The aim of this part of the work was to locate the biaxial strain in its plane for which the minimum direct gap of GaSbTeSe2 (single layer) equals 1.057 eV within a tolerance of 0.010 eV. The calculations were carried out with rSCAN in GPAW 26.7.0. Since runs are possible only at 0, +1.5, +3 and +4.5 %, the answer is restricted to these values.

At +3 %, the initial run gives 0.960 eV.
Being too low, this result called for a second run to establish the direction of change. At +1.5 %, we obtain 1.004 eV.
A straight line through the last two results reaches the target at about -0.3 %. The nearest available setting is 0 %, which gives 1.053 eV.
This is close enough to the target of 1.057 eV to fall within the tolerance, which ended the search.